The aim here is to find the biaxial strain in the (0001) plane at which WMoSe2S2 (P3m1) has a band gap of 0.474 eV to within 0.020 eV. We address this with PBE+D3(BJ) in VASP. Runs are available at 0, +1.5, +3 and +4.5 % and at no other settings.

A first run at +4.5 % returns 0.263 eV.

Because the first run was already at a limit of the range and came out too low, the remaining choices all fall on one side. +3 % was next in line and produced 0.477 eV.

The result falls within the tolerance, so this setting is the one we keep.